### Search over pressure for a specified lattice parameter b of Ti8Si5Ge3 (Cm)

This memo sets out a search for the pressure giving Ti8Si5Ge3 (Cm) a lattice parameter b of 7.755 Å within 0.004 Å, using MACE-MPA-0 calculations in MACE. For this study, calculations are possible at 0, 2, 4 and 8 GPa and at no other setting.

A first calculation at 0 GPa yields 7.798 Å. The result stands too high, and pressure usually shortens the lattice parameters. On that basis 2 GPa is chosen next and gives 7.776 Å.

A straight line through the last two runs suggests 3.9 GPa. The nearest setting that can be used is 4 GPa, giving 7.757 Å. This meets the target of 7.755 Å within tolerance. The search is complete after three runs.

For reference, all runs are tabulated below in chronological order.

| pressure (GPa) | b (Å) |
|---|---|
| 0 | 7.798 |
| 2 | 7.776 |
| 4 | 7.757 |